The aim is to find the strain along [001] under uniaxial stress at which TiN (rock salt) has a Fermi velocity of 7.40 ×10⁵ m/s, to within 0.02 ×10⁵ m/s. The runs use PBEsol in VASP. The choice is limited to -3, -1.5, 0, +1.5 and +3 %. Settings in between can't be run.

The first run, at 0 %, gives 7.27 ×10⁵ m/s. The value is below the target. To see which way the setting acts, we try −1.5 % and get 7.33 ×10⁵ m/s.

Drawing a straight line through the last two results gives roughly −3.2 %. The nearest setting we can use is −3 %, and it gives 7.40 ×10⁵ m/s. Good enough. The search is finished.

For reference, the full set of runs in the order they were done:

```
strain (%)	mean Fermi velocity (×10⁵ m/s)
0	7.27
-1.5	7.33
-3	7.40
```